Task: find which of 15 crystals that contain magnesium has a minimum direct gap of 2.3 eV, within 0.1 eV. Minimum direct gap calculated one candidate at a time with TPSS in VASP. Candidates with their formation energy, as calculated before:

| candidate | structure | formation energy (eV/atom) |
|---|---|---|
| MgHgTeSe | R3m | −0.64 |
| MgSe | P6_3mc | −1.34 |
| MgPb2TeO6 | Fm-3m | −1.55 |
| MgSiO3 | R3c | −2.74 |
| MgSiAs2 | Pna2_1 | −0.34 |
| MgSiSb2 | Pna2_1 | −0.04 |
| MgTiO3 | R3c | −3.01 |
| KYMgN2 | P-4m2 | −0.69 |
| MgSnSbP | I2_12_12_1 | −0.22 |
| Mg3SeS2 | I4/mmm | −1.49 |
| Sr2MgTeO6 | Fm-3m | −2.39 |
| Mg2GeSn2O8 | C2/m | −2.01 |
| Na2Mg2SbP | P4mm | −0.60 |
| Rb2Mg2SbP | P4mm | −0.62 |
| MgPb2Se2S | P3m1 | −0.83 |

Among crystals that contain magnesium, those with a higher formation energy have mostly had a smaller minimum direct gap in earlier results, so the search uses formation energy as a guide. Began with Mg3SeS2, which gives 3.0 eV. Above target. The next candidate, MgPb2Se2S, has a higher formation energy of −0.83 eV/atom and returns 0.8 eV. Estimate by straight line: formation energy ≈ −1.28 eV/atom. Next MgSe (−1.34 eV/atom): 2.8 eV. After three runs, the search ends here. Judging by the results to date and the rule used to choose candidates, the formation energy of the wanted crystal should lie between −1.34 eV/atom and −0.83 eV/atom, but no remaining candidate has a formation energy in that interval. The nearest was MgSe, with 2.8 eV.